## Screening films that contain potassium for a target ionisation energy

The aim is to identify, among 9 films that contain potassium, a crystal whose ionisation energy is 4.2 eV within 0.2 eV. Candidates are calculated sequentially with PBE, using the unnamed plane-wave code. For each candidate, the band gap from earlier calculations is given in the following table.

| candidate | crystal structure | film | band gap (eV) |
|---|---|---|---|
| K4ZnP2(11-20) | R-3m | 14.2 Å | 0.5 |
| KLaHf2O6(100) | Imm2 | 11.7 Å | 3.7 |
| CsKPtBr3Cl3(11-20) | R3m | 3.7 Å | 2.0 |
| KBrO3(11-20) | R3m | 18.1 Å | 4.1 |
| K2MgMnF6(110) | C2/m | 12.4 Å | 2.2 |
| KNaY2F8(11-20) | – | 8 Å, Na at the surface | 6.4 |
| KSbO3(11-20) | R-3 | 11.0 Å | 2.3 |
| KAlF4(100) | I-4m2 | 7.3 Å | 6.4 |
| K2Au2GeSe4(010) | Fddd | 10.5 Å | 1.5 |

Among films that contain potassium, a larger band gap has in earlier results mostly gone with a higher ionisation energy, and the choice is made accordingly.

The first calculation, for K4ZnP2(11-20), gives 2.8 eV. With the value too low, the next choice is CsKPtBr3Cl3(11-20), whose band gap of 2.0 eV is larger. The calculation gives 6.5 eV. Joining the two latest results by a straight line gives a band gap of roughly 1.1 eV for the target. Among those left, K2Au2GeSe4(010), with 1.5 eV, lies nearest. Its result is 5.1 eV. The search concludes with no crystal identified. By the guiding rule and the values obtained in three runs, the band gap of the wanted crystal should lie between 0.5 eV and 1.5 eV. Among the candidates not yet tried, none has a band gap in that range. Of the results, K2Au2GeSe4(010) came closest, at 5.1 eV.